For Fe2NiRu (P4/mmm), the share of Ru replaced by Ir is varied until the volume per atom is within 0.05 Å³ of 11.84 Å³. The runs use PBEsol in the unnamed plane-wave code. The available settings are limited to 0, 33.3, 66.7 and 100 %.

At 100 %, the first calculation gives 11.98 Å³. The first run used the setting at one end of the range. Its value was too high. Only settings on one side are left, so 66.7 % is next. It gives 11.74 Å³. The results for 66.7 % and 100 % enclose 11.84 Å³, yet both fall outside the tolerance, and these two settings are neighbours. The best available result is therefore 11.74 Å³, from 66.7 %. On a straight line between the two, the target is reached at about 81 %.